# Finding the biaxial strain in the (110) plane that gives FeNi2S4 (spinel) a chosen volume per atom

The goal here is to find the biaxial strain in the (110) plane at which FeNi2S4 (spinel) has a volume per atom of 14.31 Å³, within 0.01 Å³. We answer this with PET-MAD-S 1.6, using UPET 0.3.1. The runs can only be made at the following settings: -1.5, -1, -0.5 and 0 %.

The first run, at 0 %, gives 14.47 Å³.

At this point the value is too high. It is known that stretching a crystal usually gives it more volume, so the search moves to -1 %. The result there is 14.31 Å³.

Since this is close enough to 14.31 Å³, the search is complete.